Searching films that contain bromine for a wanted electron affinity

The task: among 10 films that contain bromine, find a crystal with an electron affinity of 1.58 eV, within 0.10 eV. Quantum ESPRESSO with PBEsol calculates one candidate after another.

Earlier calculations provide the following values of the mean nearest-neighbour distance for the candidates.

| candidate | crystal structure | film | mean nearest-neighbour distance (Å) |
|---|---|---|---|
| CsCdBr3(10-10) | P6_3/mmc | 13.2 Å | 2.94 |
| Cs3BrCl2(10-10) | P-3m1 | 8.6 Å | 3.22 |
| RbAg2Br3(001) | – | 10 Å, Ag at the surface | 2.92 |
| Sc2BiBrO4(101) | P4/mmm | 7.2 Å | 2.09 |
| CsKBr2(11-20) | P-3m1 | 7.1 Å | 3.22 |
| Cs2RbBr3(001) | – | 10 Å, Cs at the surface | 3.42 |
| Na5Br2Cl3(100) | C2/m | 9.1 Å | 2.76 |
| InBr(010) | Cmcm | 18.1 Å | 2.98 |
| NaBrO3(001) | P2_13 | 6.7 Å | 1.82 |
| Si3Br(111) | – | 9 Å, H-capped, Br at the surface | 2.29 |

To choose among the candidates, the search uses what earlier results show for films that contain bromine, namely that a larger mean nearest-neighbour distance mostly comes with a smaller electron affinity.

A first calculation for NaBrO3(001) yields 2.42 eV.

This is too high, so the next candidate has a larger mean nearest-neighbour distance: Sc2BiBrO4(101), with 2.09 Å. It gives 2.60 eV.

Sc2BiBrO4(101) does not follow the rule of thumb: its result lies further from the target, so more than the mean nearest-neighbour distance matters. A larger mean nearest-neighbour distance should bring the value down, so we try Si3Br(111) (2.29 Å) and find 4.53 eV.

Here the rule of thumb fails: Si3Br(111) moves away from the target, which shows that the mean nearest-neighbour distance is only part of the picture. A larger mean nearest-neighbour distance should bring the value down, so we try Cs2RbBr3(001) (3.42 Å) and find 1.20 eV.

Since the value is too low, we choose Cs3BrCl2(10-10), with a smaller mean nearest-neighbour distance of 3.22 Å. The calculation gives 1.63 eV.

The crystal thus fulfils the condition, and the search ends after five runs.